## Finding a chosen density of states near the Fermi level in one of the crystals that contain tungsten

Goal: find among 13 crystals that contain tungsten one with a density of states near the Fermi level of 0.23 states/eV per atom within 0.02 states/eV per atom. Candidates are calculated one after another using LDA in GPAW. The crystal structures were relaxed beforehand with r2SCAN+rVV10. The mean atomic mass is already known for every candidate:

| candidate | mean atomic mass (u) |
|---|---|
| TaWTeS3 (P3m1) | 98.09 |
| TiWSe2S2 (P3m1) | 75.63 |
| HfWSe2S2 (P3m1) | 97.40 |
| WPbSe2S2 (P3m1) | 102.18 |
| WSnSe2S2 (P3m1) | 87.44 |
| Ti2WSe6 (C2/m) | 83.71 |
| WSnS4 (P3m1) | 71.80 |
| ZrWSe2S2 (P3m1) | 82.85 |
| NbWTe3S (P3m1) | 115.27 |
| PtWSe4 (P2/m) | 115.80 |
| NbWS4 (Cm) | 67.50 |
| ReWTe3S (P3m1) | 130.82 |
| NbWTe2S2 (P-6m2) | 99.34 |

Among crystals that contain tungsten, a higher mean atomic mass mostly goes with a higher density of states near the Fermi level. This is known from earlier results. The search uses it to pick candidates. First: TaWTeS3. Result: 0.45 states/eV per atom. The value is too high, so the search moves to a lower mean atomic mass. WSnS4 has 71.80 u, and its result is 0.23 states/eV per atom. The target was 0.23 states/eV per atom. This crystal meets it. No further candidates are needed.